The question addressed here is at which pressure the volume per atom of Al3InN4 (Pm-3m) equals 9.372 Å³ to within 0.020 Å³. Calculations with PET-OMAD-S in UPET are used to answer it. The available runs are restricted to the settings 0, 3, 6 and 9 GPa.

A first calculation at 9 GPa gives 9.272 Å³. As the current value is too low and pressure lowers the volume per atom, the search moves to 6 GPa. The result there is 9.374 Å³. With this result the target of 9.372 Å³ is met within the tolerance, and the search ends.